Which of the crystals that contain oxygen has the entropy at 298 K we want?

There are 14 crystals that contain oxygen to choose from, and the target is an entropy at 298 K of 21.01 J/(K·mol of atoms), within 0.60 J/(K·mol of atoms). Each candidate gets its own PBEsol calculation in VASP 6.6.1.

Each candidate's volume per atom has been calculated before, and the values are listed below.

```
candidate         structure  volume per atom (Å³)
GaCuO2                 R-3m                 10.94
LiNO3                  R-3c                  9.45
Na2HgO2              I4/mmm                 15.43
BiVO4                I4_1/a                 12.60
CdO                wurtzite                 16.29
BaTaO3     cubic perovskite                 13.51
ZnGeO3                  R-3                  9.94
Sr2WMoO8                I-4                 14.45
Ge3PbO8                Immm                 10.58
GeO2                   Pa-3                  8.72
CoPdO2                 R-3m                 10.07
SrAgO2               P4/mmm                 14.55
HfSiO4             I4_1/amd                 10.69
MgZnO2                 R-3m                  9.54
```

Previous results offer a hint for crystals that contain oxygen: where the volume per atom is larger, the entropy at 298 K is mostly higher too. The first candidate is SrAgO2, and its entropy at 298 K comes out as 29.33 J/(K·mol of atoms). Above the target, then. Next in line is HfSiO4, chosen for its smaller volume per atom of 10.69 Å³, and it gives 15.20 J/(K·mol of atoms). A straight line through the last two results puts the target at a volume per atom of about 12.28 Å³. Of the candidates left, BiVO4 comes nearest (12.60 Å³), and it gives 22.70 J/(K·mol of atoms). Too high, then. Next is GaCuO2, whose volume per atom of 10.94 Å³ is smaller, and it yields 20.88 J/(K·mol of atoms). This is the crystal the search was looking for, found after four runs.